## The c-axis Drude plasma energy across crystals of two elements and how to hit a target

This section looks for a crystal among 10 crystals of two elements whose c-axis Drude plasma energy is 4.7 eV, give or take 0.2 eV. Candidates are calculated one by one with PBE+D3(BJ) in VASP. The Fermi velocity of every candidate is already known from earlier calculations. The table below collects these values.

\begin{tabular}{lr}
\hline
candidate & mean Fermi velocity (×10⁵ m/s) \\
\hline
VSe2 (R3m) & 2.23 \\
GaAg (WC type) & 11.61 \\
VS2 (R3m) & 2.08 \\
RhTe2 (CdI2 type) & 6.65 \\
FeS (P4/nmm) & 3.11 \\
LaI2 (I4/mmm) & 4.31 \\
TiSe2 (CdI2 type) & 4.20 \\
NbO2 (R3m) & 2.24 \\
NbSe2 (R3m) & 2.62 \\
TaO2 (R-3m) & 3.12 \\
\hline
\end{tabular}

Looking at earlier results for crystals of two elements, a higher Fermi velocity usually comes with a higher c-axis Drude plasma energy. The search makes use of this.

The search opens with NbO2, and its c-axis Drude plasma energy is 0.5 eV.

Since the result is below the target, the next candidate should have a higher Fermi velocity. We pick RhTe2 (6.65 ×10⁵ m/s), which gives 4.7 eV.

It therefore matches the target of 4.7 eV, and the search is complete.